**Searching crystals that contain silicon for a given shear modulus**

One at a time, 11 crystals that contain silicon are calculated with PET-MAD-S 1.6 in UPET 0.3.1 until one has a shear modulus of 95 GPa, within 4 GPa. The table lists the volume per atom for each candidate, taken from earlier calculations.

```
candidate	structure	volume per atom (Å³)
TaIrSi2	Pmn2_1	14.284
TaWSiC	P3m1	13.070
TaNbW6Si6Ge2	Fmm2	15.022
HfSiC2	Pm	12.401
Si8GeC7	Pm	11.838
ZrSiO4	F-43m	23.174
HfNb3Si4	Pm	15.627
Si6GePb	P3m1	22.678
Si3PbC4	Cm	12.207
TaNbW2Si6Ge2	Pc	14.292
TiWSi4	F222	13.497
```

Earlier results for crystals that contain silicon show that those with a larger volume per atom mostly have a lower shear modulus. This guides the choice here, though the rule is drawn from crystals that contain silicon only. The search starts with TaIrSi2, whose shear modulus comes out at 42 GPa. Since the value is too low, Si8GeC7 is chosen for its smaller volume per atom of 11.838 Å³. Its result is 111 GPa. Joining the last two points with a straight line gives a volume per atom near 12.405 Å³. HfSiC2, with 12.401 Å³, is nearest among the rest and gives 93 GPa. The crystal matches the target of 95 GPa, so no further crystals need checking.